This part of the data set looks for a crystal among 11 aluminium vacancies whose defect formation energy is 1.823 eV, to within 0.400 eV. Candidates are calculated one after the other with SevenNet-0 in SevenNet. The table below shows the outward shift of the neighbours of every candidate, as known from earlier calculations.

\begin{tabular}{lrrr}
\hline
candidate & crystal structure & defect & mean outward shift of neighbours (Å) \\
\hline
AlGaCu2S4 & P-3m1 & Al vacancy, cell of 31 atoms & 0.055 \\
Y2ScAlN4 & R3m & Al vacancy, cell of 31 atoms & 0.163 \\
Al7GaAs8 & C2/m & Al vacancy (site 4 of 4), cell of 31 atoms & 0.129 \\
AlInP2 & P-4m2 & Al vacancy, cell of 31 atoms & -0.257 \\
Al3Ga4InSb6As2 & Pm & Al vacancy (next to 2 As and 2 Sb), cell of 31 atoms & -0.170 \\
Al4GaSbAs4 & R3m & Al vacancy (site 2 of 4), cell of 29 atoms & -0.211 \\
AlGa3O6 & R3 & Al vacancy, cell of 39 atoms & 0.192 \\
AlInO3 & R32 & Al vacancy, cell of 39 atoms & 0.260 \\
GaAlP2 & P3m1 & Al vacancy, cell of 35 atoms & -0.272 \\
Al4BSbAs4 & Imm2 & Al vacancy (site 2 of 4), cell of 29 atoms & -0.273 \\
Al4As3P & Amm2 & Al vacancy (next to 3 As and 1 P), cell of 31 atoms & -0.245 \\
\hline
\end{tabular}

Earlier results for aluminium vacancies show that those with a larger outward shift of the neighbours mostly have a higher defect formation energy, and this guided the choice of candidates.

For the Al vacancy in AlGaCu2S4, the first crystal tried, the result is 3.870 eV. Since the value lies above the target, the search moves to a smaller outward shift of the neighbours and takes the Al vacancy in Al4GaSbAs4 (−0.211 Å), which yields 2.139 eV. This crystal is the one that was looked for, and the search stopped here.